Among 12 crystals of space group R-3c, one with a Young's modulus of 132.9 GPa, within 8.0 GPa, was sought. Candidates were calculated one after another with PBEsol in VASP. The table below records the volume per atom of each candidate, taken from earlier calculations.

| candidate | volume per atom (Å³) |
|---|---|
| Rh2O3 | 10.4 |
| LuBS3 | 20.4 |
| Ga2S3 | 18.0 |
| Ga2O3 | 9.7 |
| LuInO3 | 13.8 |
| InBO3 | 10.5 |
| LiBiO3 | 12.0 |
| CaCS3 | 22.2 |
| SO3 | 7.8 |
| CaCO3 | 12.2 |
| CdGeO3 | 10.4 |
| Al2Te3 | 26.5 |

Among crystals of space group R-3c, a larger volume per atom had mostly gone with a lower Young's modulus in earlier results. The search used this as a guide, within crystals of space group R-3c only.

For CdGeO3, the first candidate, the result was 241.6 GPa. Since the value exceeded the target, LuInO3 was chosen for its larger volume per atom of 13.8 Å³. Its result was 138.2 GPa. It matched 132.9 GPa within the tolerance, which identified it as the crystal looked for. The search took two runs.